Strain along [001] under uniaxial stress as a means of setting the uniaxial stress of ScInCu2O4 (C2/m)

At which strain along [001] under uniaxial stress does the uniaxial stress of ScInCu2O4 (C2/m) come to 1.72 GPa, to within 0.20 GPa? Calculations with r2SCAN in VASP are used to answer this. Calculations are available only at the following settings: -1.5, -0.75, +0.75 and +1.5 %.

A first calculation at +1.5 % returns 2.19 GPa.

So far the result is too high. It is known that more stretching needs more tensile stress. The search therefore moves to −0.75 %, which yields −1.08 GPa.

The target thus lies between the results at −0.75 % and +1.5 %, so the next run is made at +0.75 %, between the two. It gives 1.10 GPa.

The search ends without a setting that satisfies the tolerance. The results for +0.75 % and +1.5 %, which are adjacent among the available settings, bracket the target of 1.72 GPa, yet both fall outside the tolerance. The nearest result is 2.19 GPa, at +1.5 %. A straight line between the two points meets the target at approximately +1.18 %.